### A search over biaxial strain in the (001) plane for a chosen volume per atom of AlGaNiRu (P4mm)

The aim was to find the biaxial strain in the (001) plane at which the volume per atom of AlGaNiRu (P4mm) reached 12.44 Å³, within 0.02 Å³. This was done with PET-OMAD-S calculations in UPET. Runs were possible at -3, -2, -1 and 0 % and at no intermediate or further settings.

A first run was made at 0 % and gave 12.58 Å³.
The value so far was too high. Since stretching a crystal usually gives it more volume, the next run used -2 %, which gave 12.29 Å³.
A straight line through the last two runs reached the target at about -1.0 %. The nearest available setting was -1 %, which gave 12.43 Å³.
This was within the tolerance, and the search ended there.